We screen 8 crystals that contain iodine for an effective hole mass of 0.4 mₑ, within 0.1 mₑ, calculating one candidate after another with PBE in PySCF 2.15.1. The crystal structures were relaxed beforehand with PBEsol. The band gap of each candidate is known from earlier calculations:

| candidate | structure | band gap (eV) |
|---|---|---|
| Cs2GePbI6 | Fm-3m | 0.70 |
| Cs2BaSnI6 | P4/m | 1.40 |
| Cs3I2Br | I4/mmm | 4.02 |
| CsPbIBrCl | Pmmm | 1.32 |
| CaI2 | Pnnm | 3.36 |
| RbPbI2Br | P4/mmm | 0.99 |
| In2IBr | C2/m | 0.91 |
| InI | Cmcm | 0.93 |

Among crystals that contain iodine, a larger band gap has mostly gone with a larger effective hole mass in earlier results. The search uses this as a guide. The first candidate is InI, with an effective hole mass of 0.2 mₑ. The result is too low. Next is Cs2BaSnI6, whose band gap is larger (1.40 eV), giving 0.3 mₑ. With the target of 0.4 mₑ met within tolerance, this crystal ends the search. In total, two runs were made.